Candidates: 10 crystals of space group P4/mmm that contain gold. Wanted: a transverse speed of sound of 1.347 km/s, tolerance 0.040 km/s. The transverse speed of sound is computed candidate by candidate with PBEsol in the unnamed code. Each candidate's mean atomic mass is known in advance:

| candidate | mean atomic mass (u) |
|---|---|
| AuPt | 196 |
| InCuAu2 | 143 |
| Sc3AuRu2 | 89 |
| VAu3 | 160 |
| NbAu3 | 171 |
| Cs2AuPCl6 | 71 |
| CoAuSn4 | 122 |
| InNi2Au | 107 |
| NiAu2Sn | 143 |
| Zr4AgAu | 112 |

For crystals of space group P4/mmm that contain gold, earlier results link mean atomic mass and transverse speed of sound. A higher mean atomic mass mostly means a lower transverse speed of sound. The next candidate is chosen on that basis.

Candidate 1 is InNi2Au. The calculated transverse speed of sound is 2.312 km/s.

The value is too high, so the search moves to a higher mean atomic mass. AuPt has 196 u, and its result is 1.377 km/s.

This is the crystal that was looked for. The search ends here.